### Finding the pressure that gives Al2SbAs (P4/mmm) a chosen density

The aim is to set the pressure so that Al2SbAs (P4/mmm) reaches a density of 5.05 g/cm³, to within 0.01 g/cm³. Calculations with TPSS in VASP 6.6.1 are used for this. Runs are only possible at 0, 1, 2 and 4 GPa.

At 0 GPa, the starting point, the value is 4.92 g/cm³.

So far the value is too low. Since pressure raises the density, the search moves to 2 GPa. The result is 5.05 g/cm³. The result falls within the tolerance. No further runs are needed.